Screening of crystals that contain antimony for a target value of minimum direct gap

Among 12 crystals that contain antimony, a crystal with a minimum direct gap of 0.972 eV ± 0.200 eV is sought. Candidates are calculated one after another using GPAW at the PBE0@PBE level. The geometries were taken from an earlier relaxation with PBE.

For guidance, the mean atomic mass of every candidate, known in advance, is tabulated below.

```
candidate	structure	mean atomic mass (u)
Ba2ZnBiSb	Ima2	134.2
Al3SbP2	Cc	44.1
TaSbO5	Cmcm	54.7
K2BiSbO6	R3	50.5
Na2SbH2Cl	Pm	34.2
Al2InSb3	P3m1	89.0
BaSb2O6	P-31m	53.0
BiSb	R3m	165.4
SrSb2O6	P-31m	47.5
LuSbN2F2	P-4m2	60.5
CaMg2Sb2	P-3m1	66.4
Ca2Cd2SbAsI2	Fmm2	94.4
```

Among crystals that contain antimony, a higher mean atomic mass has mostly been found together with a smaller minimum direct gap in earlier results, and the search is guided accordingly.

Starting with K2BiSbO6, a value of 3.652 eV was obtained. Since the value was above the target, Ba2ZnBiSb was tried next, with a higher mean atomic mass of 134.2 u. The result was 1.494 eV. A linear estimate from the last two points places the target near a mean atomic mass of 154.4 u. The closest remaining candidate is BiSb, at 165.4 u, which yielded 0.960 eV. The target of 0.972 eV is thereby met within the tolerance, and this crystal is identified as the one sought.